Screening crystals of two elements for a target maximum atomic spin moment

The question is which of 12 crystals of two elements has a maximum atomic spin moment of 4.127 μB, within 0.100 μB. I calculate the maximum atomic spin moment with PBEsol in Elk, one candidate at a time. I relaxed the crystal structures beforehand with PBE, a different method from the one behind these values. The density of states near the Fermi level of each candidate is known from earlier calculations and appears in the table below.

\begin{tabular}{lrr}
\hline
candidate & structure & DOS within 0.2 eV of the Fermi level (states/eV per atom) \\
\hline
MnNi3 & Cu3Au type & 1.117 \\
ErH2 & fluorite & 2.410 \\
MnPt3 & Cu3Au type & 0.836 \\
FeRh & CsCl type & 1.017 \\
FeNi & CsCl type & 1.647 \\
MnRh & CsCl type & 0.808 \\
MnNi & CsCl type & 0.766 \\
CoGe & CsCl type & 0.677 \\
TmN & rock salt & 4.068 \\
MnS & rock salt & 0.541 \\
FeCu2 & fluorite & 0.894 \\
CeY & R-3m & 3.084 \\
\hline
\end{tabular}

The choice follows a trend from earlier results for crystals of two elements: a higher density of states near the Fermi level mostly comes with a smaller maximum atomic spin moment. MnNi goes first, at 3.470 μB. Too low, so I move to a lower density of states near the Fermi level. MnS has 0.541 states/eV per atom and comes out at 4.080 μB. That is within the tolerance, so this is the crystal the search was for.